At which share of Se replaced by Te does the formation energy of ZnCd3Se4 (P-43m) come to -0.475 eV/atom, within 0.010 eV/atom? Calculations with PBEsol, carried out in SIESTA, are used to answer this. A run may be performed at each of the settings 0, 25, 50, 75 and 100 %, but at no other setting.

The search begins at 100 %, where the result is -0.295 eV/atom. The first run, at the extreme setting, gave a value that was too high, which leaves only one direction open. The run at 50 % comes next and yields -0.409 eV/atom. Taking the last two runs and assuming a straight line, the target is expected near 21 %. The nearest possible setting is 25 %, and it gives -0.477 eV/atom. The target is reached at 25 %, where the result is -0.477 eV/atom. This required three runs.